This section determines the thickness of a film with (100) faces at which AlWBi (I4mm) has a density of states near the Fermi level of 1.28 states/eV per atom, to within 0.03 states/eV per atom, using PBE calculations in GPAW. I could run the calculations only at the following settings: 3.5, 5.3, 7 and 8.8 Å.

My first calculation was made at 8.8 Å and gave 0.56 states/eV per atom.
Since the first result, taken at the outermost setting, was too low, only one direction was left to explore. The next run used 5.3 Å and returned 0.70 states/eV per atom.
That step moved toward the target without reaching it. The next run, further on at 3.5 Å, gave 1.26 states/eV per atom.
This is within the tolerance, so the search ended there after three runs.